The task is to find, among 9 crystals of space group Cmmm, one with a density of 3.5 g/cm³ to within 0.3 g/cm³. Candidates are calculated one by one with PBEsol in the unnamed code.

The known mean atomic masses of the candidates are as follows.

```
candidate  mean atomic mass (u)
MgW                      104.07
OsCl4                     66.41
TiNb                      70.39
C                         12.01
TiSi                      37.98
KMgF3                     24.08
Ge                        72.63
AlNi4Bi                   78.46
NbRu                      96.99
```

Within crystals of space group Cmmm, earlier work shows that a higher density is mostly found together with a higher mean atomic mass, and candidates are chosen accordingly.

For AlNi4Bi, the first candidate, the density comes out at 9.5 g/cm³.

The result exceeds the target. The next candidate is therefore C, whose mean atomic mass is lower at 12.01 u, and it yields 3.5 g/cm³.

With the target of 3.5 g/cm³ met within the tolerance, the search ends here, after two runs, with this crystal.